I want to find the pressure at which BAs (zinc blende) has a lattice parameter a of 4.7139 Å, within 0.0060 Å. For this, I run PBEsol calculations in GPAW 26.7.0. The set of settings I can compute is fixed to 0, 3, 6 and 12 GPa, and no other setting can be checked.

Run 1 is at 0 GPa. It gives 4.7745 Å. The result so far is too high. Since pressure usually shortens the lattice parameters, I move to 6 GPa, which gives 4.7127 Å. This is within the tolerance, so I stop here. Interpolating between the runs, I would expect exactly 4.7139 Å at about 5.88 GPa.